What we set out to find was the pressure that brought the volume per atom of SiGeSn2 (R3m) to 27.651 Å³ within 0.030 Å³, using PBEsol calculations in VASP. Only the settings 0, 0.5, 1 and 1.5 GPa are admissible for the calculations.

The first run, at 1.5 GPa, gave 26.979 Å³. Since pressure lowers the volume per atom, and our value was too low, we went to 0.5 GPa next. It came out at 27.423 Å³. Joining the last two results with a straight line pointed to about -0.01 GPa for the target. The run at 0 GPa, the nearest available setting, gave 27.662 Å³. That fell inside the tolerance, and we were done after three runs.